The question for this entry: which of 12 crystals that contain magnesium has a minimum direct gap of 3.09 eV, within 0.20 eV? We calculate the minimum direct gap with HSEsol in VASP 6.6.1, one candidate at a time. The crystal structures were relaxed beforehand with PBE, not with the method used for these values. For every candidate we already know the mean atomic mass. It is listed below.

```
candidate             mean atomic mass (u)
MgTiO3 (R-3)                          24.0
Na4MgTe2Cl2 (I4/mmm)                  49.2
MgF2 (fluorite)                       20.8
MgO (Pm-3n)                           20.2
Mg4Te3Se (Cm)                         69.9
MgCdSn2O6 (R3)                        47.0
Mg3SO2 (P-3m1)                        22.8
MgCd4Te5 (Imm2)                      111.2
Mg4Te3Se (P3m1)                       69.9
MgZn2SeS2 (P3m1)                      49.7
MgSc6HfO12 (C2)                       33.2
Mg4TiN4 (P-43m)                       22.3
```

For crystals that contain magnesium, earlier results show a minimum direct gap that is mostly smaller where the mean atomic mass is higher. We let this guide which candidate to try.

We begin with Mg4Te3Se (P3m1) and obtain 2.66 eV. To bring the value up we choose a lower mean atomic mass: Na4MgTe2Cl2 has 49.2 u and gives 2.11 eV. The value for Na4MgTe2Cl2 moved the wrong way, which shows that the mean atomic mass is not the whole story. We keep going. Since we fell short, we look for a lower mean atomic mass. MgSc6HfO12, at 33.2 u, gives 5.43 eV. A linear estimate from the last two results points to a mean atomic mass of about 44.5 u. The closest remaining candidate is MgCdSn2O6, at 47.0 u. It gives 3.14 eV. That is close enough to 3.09 eV, and this crystal is the one we were after.